### Tuning the volume per atom of Mg6BiAs3 (R-3m) by biaxial strain in the (0001) plane

The question is which biaxial strain in the (0001) plane brings the volume per atom of Mg6BiAs3 (R-3m) to 25.65 Å³, with a tolerance of 0.02 Å³. It is answered with PET-OMat-S calculations in UPET. The available settings are limited to -1.5, -0.75, 0, +0.75 and +1.5 %.

Starting at 0 %, the result is 25.61 Å³. The value so far is too low. Since stretching a crystal usually gives it more volume, the next setting is +1.5 %, which gives 25.86 Å³.

The next run is placed at +0.75 %, between 0 % and +1.5 %, whose results enclose the target. It gives 25.70 Å³. The results for 0 % and +0.75 % enclose 25.65 Å³, yet both fall outside the tolerance, and these two settings are neighbours. The best available result is therefore 25.61 Å³, from 0 %. On a straight line between the two, the target is reached at about +0.33 %.